This search looks among 9 point defects in crystals that contain tellurium for a change in volume per atom of 0.7 %, within 0.1 %, calculating one candidate at a time with GFN1-xTB in tblite. Each candidate's distance to the site's neighbours, known from earlier calculations, is given in the following table.

| candidate | crystal structure | defect | mean distance to neighbours (Å) |
|---|---|---|---|
| CdPb3Te4 | R-3m | In-doped, cell of 32 atoms | 3.140 |
| Be4Te3Se | P-43m | As-doped, cell of 32 atoms | 2.264 |
| W4TeS7 | P3m1 | P-doped, cell of 36 atoms | 2.479 |
| WMo3TeSe7 | Cm | S-doped, cell of 24 atoms | 2.464 |
| Mo4TeSe5S2 | P3m1 | 6.67% Cl | 2.906 |
| BeTe | zinc blende | Se-doped, cell of 32 atoms | 2.284 |
| Bi4TeSe | P-3m1 | 25% Br | 3.290 |
| Mo4TeSe4S3 | Cm | As-doped, cell of 24 atoms | 2.605 |
| Mo3TeSe4S | Cm | Sb-doped, cell of 27 atoms | 2.753 |

The choice is guided by earlier results for point defects in crystals that contain tellurium: those with a larger distance to the site's neighbours mostly have a larger change in volume per atom. For the first candidate, As-doped Mo4TeSe4S3, the result is -2.9 %. In-doped CdPb3Te4 follows, as its distance to the site's neighbours of 3.140 Å is larger and the last result was too low. The result is -0.4 %. Too low. Next comes Bi4TeSe with 25% Br, whose distance to the site's neighbours is larger at 3.290 Å, and it gives 0.7 %. The search is complete, since this crystal's result is within the tolerance.